We search 14 sheets that contain selenium for a minimum direct gap of 1.074 eV. The tolerance is 0.070 eV. Candidates are calculated one after the other with PBE+D4 in CP2K 2026.2.

For each candidate, the mean nearest-neighbour distance is known from earlier calculations. The values are as follows.

| candidate | form | mean nearest-neighbour distance (Å) |
|---|---|---|
| Ga2Bi2Te2SeS3 | single layer | 2.6446 |
| In4TeSe2S | single layer | 2.6490 |
| Bi2Te2Se | 2 layers | 3.0560 |
| BiSbTe2Se | 2 layers | 3.0112 |
| Bi2Sb2Te2SeS3 | single layer | 2.8115 |
| Ga4TeSe2S | single layer | 2.4525 |
| GaSe | 2 layers | 2.4632 |
| GaInSeS | single layer | 2.5158 |
| Al2SeS | single layer | 2.3840 |
| InSbSe3 | 2 layers | 2.7787 |
| InBi2SbSe6 | single layer | 2.8050 |
| In2SeS | single layer | 2.6038 |
| Ga2SeS | single layer | 2.4096 |
| Ga2TeSe | single layer | 2.5100 |

Earlier results for sheets that contain selenium show that a larger mean nearest-neighbour distance mostly goes with a smaller minimum direct gap. This guides the choice.

A first calculation, for Bi2Te2Se, gives 0.604 eV.

Since the value is too low, we try Bi2Sb2Te2SeS3. Its mean nearest-neighbour distance of 2.8115 Å is smaller. The result is 0.685 eV.

Below the target, the search moves to a smaller mean nearest-neighbour distance and takes In4TeSe2S (2.6490 Å). This gives 1.277 eV.

This is too high, so a crystal with a larger mean nearest-neighbour distance is next: InSbSe3, with 2.7787 Å. It gives 0.839 eV.

The search found no matching crystal. Judging by the results and the guiding rule, the wanted mean nearest-neighbour distance lies between 2.6490 Å and 2.7787 Å. The untried candidates all fall outside these limits. Of the computed crystals, In4TeSe2S came nearest, at 1.277 eV.